Task: find which of 11 crystals of space group Fm-3m has an elastic constant C44 of 71.55 GPa, within 5.00 GPa. Elastic constant C44 is calculated one candidate at a time with MACE-MPA-0 in MACE 0.3.16. For each candidate, the volume per atom is available from earlier calculations. The values are as follows.

| candidate | volume per atom (Å³) |
|---|---|
| Mg7Nb | 21.37 |
| Ni7Au | 11.82 |
| Ca2AlRuO6 | 11.25 |
| Ba2CaWO6 | 15.47 |
| NaNdZr2O6 | 14.30 |
| SrSn2PbO6 | 13.90 |
| Rb2TeBr6 | 38.40 |
| BaSrTi2O6 | 12.70 |
| Cs2SnI6 | 48.21 |
| FeRu7 | 13.74 |
| Ba2NbBiO6 | 16.60 |

Earlier results for crystals of space group Fm-3m show that those with a larger volume per atom mostly have a lower elastic constant C44. This guides the choice of the next candidate. The first candidate is Ba2NbBiO6, with an elastic constant C44 of 28.87 GPa. The value is too low. Ca2AlRuO6, whose volume per atom is smaller at 11.25 Å³, gives 71.97 GPa. With this result inside the tolerance, this crystal is the answer. The search ends.